**Identification of a crystal with the required formation energy among crystals that contain aluminium**

The search covers 10 crystals that contain aluminium, with a target formation energy of −0.4799 eV/atom and a tolerance of 0.0800 eV/atom. Calculations are made with PBE in CP2K 2026.2, one candidate at a time.

The mean atomic mass, already known for each candidate, is listed below.

```
candidate	mean atomic mass (u)
AlSb3As2P2 (Pm)	75.51
Al2InSbP2 (I-4m2)	58.75
AlBPN (Pmc2_1)	20.69
LuAl5 (P6/mmm)	51.65
Al3Ga4InO12 (P-3m1)	33.33
Al2CuO4 (spinel)	25.93
LuAl2N3 (Immm)	45.16
Al8Cu2PtRh (C222)	53.41
AlGaBN3 (C222_1)	24.92
AlGaPN (Pc)	35.42
```

For crystals that contain aluminium, earlier calculations indicate that the formation energy is mostly higher where the mean atomic mass is higher. Candidates are selected with this in mind. A formation energy of −0.3195 eV/atom is obtained for Al2InSbP2, the first candidate. Too high. A lower mean atomic mass is chosen next, that of Al8Cu2PtRh (53.41 u), which yields −0.4366 eV/atom. With two runs made in total, this crystal is identified as the one sought.